### Screening of crystals of space group R3 by Debye temperature

Among 15 crystals of space group R3, the aim is to find one whose Debye temperature equals 288 K to within 10 K. Candidates are calculated one after another with MACE-MPA-0 in MACE. For each candidate, the mean nearest-neighbour distance is known from earlier calculations and is given below.

\begin{tabular}{lr}
\hline
candidate & mean nearest-neighbour distance (Å) \\
\hline
SrSc2SnO6 & 2.11 \\
ScAlGaBiO6 & 2.00 \\
LiAlSn2O6 & 1.99 \\
LuScAl2O6 & 1.95 \\
GaIn6P7 & 2.52 \\
GdGa3O6 & 1.99 \\
Zr3Si3N8 & 1.81 \\
ScAl2GaSe6 & 2.56 \\
Mg2Zn2GeSn3O12 & 2.02 \\
InFeBi2O6 & 2.13 \\
NiSbO3 & 2.06 \\
Hf2AlCuO6 & 1.99 \\
InCuSn2O6 & 2.06 \\
Ni3IrSi4 & 2.37 \\
ScTi2BiO6 & 2.06 \\
\hline
\end{tabular}

Within crystals of space group R3, earlier results link a larger mean nearest-neighbour distance to a smaller value of Debye temperature in most cases. The candidates are chosen accordingly. The calculation for InCuSn2O6, taken first, yields 375 K. The result lies above the target. The search therefore moves to InFeBi2O6, whose mean nearest-neighbour distance is larger at 2.13 Å, and obtains 297 K. This crystal matches the target 288 K, so the search stops here after two runs.